# Screening crystals of space group Imm2 for a target maximum zone-centre phonon frequency without LO shift

The search is for a crystal among 12 crystals of space group Imm2 whose maximum zone-centre phonon frequency without LO shift is 463 cm⁻¹ within 10 cm⁻¹. Calculations with PBE in VASP 6.6.1 are done for one candidate at a time. The following table lists the previously calculated bulk modulus of each candidate.

| candidate | bulk modulus (GPa) |
|---|---|
| AlGa2Sb3 | 46.48 |
| MgZnCdO3 | 111.31 |
| Al3Ga2Sb4As | 50.23 |
| Zn5Te2SeS2 | 55.24 |
| Ga3SbAsP | 56.83 |
| AlGa2P3 | 78.49 |
| Nb2CS | 223.00 |
| AlGa2As3 | 63.36 |
| GaIn2Sb2As | 42.04 |
| AlGa2N3 | 178.36 |
| GaIn4As5 | 50.24 |
| Ga2In3As4P | 54.72 |

Among crystals of space group Imm2, bulk modulus and maximum zone-centre phonon frequency without LO shift mostly rise together according to earlier results. This trend was used to pick the next candidate.

For Zn5Te2SeS2, taken as the first candidate, 281 cm⁻¹ is obtained.

As the result is below the target, MgZnCdO3 was chosen next for its higher bulk modulus (111.31 GPa). This gives 531 cm⁻¹.

A straight line through the last two results puts the target at a bulk modulus of about 96.06 GPa. Of the remaining candidates, AlGa2P3 comes nearest (78.49 GPa), and it gives 423 cm⁻¹.

The search is concluded without a match. Based on the results so far and the selection rule used, the sought crystal should have a bulk modulus between 78.49 GPa and 111.31 GPa, but none of the untried candidates falls in that range. The closest result, 423 cm⁻¹, was obtained for AlGa2P3.